For TaCu3Te4 (P-43m), I look for the share of Te replaced by Se at which the formation energy comes to -0.352 eV/atom, within 0.010 eV/atom, using PET-OMat-S+D3(BJ) in UPET 0.3.1. I can run the calculations at 0, 25, 50, 75 and 100 % and at no other settings.

At 50 %, the first run comes out at -0.293 eV/atom. The value is too high. With only one run I cannot tell the direction, so I try 0 % next and get -0.169 eV/atom. Drawing a straight line through the last two results, I expect the target near 74 %. I run the nearest available setting, 75 %, and get -0.357 eV/atom. It falls within the tolerance, which ends the search after three runs.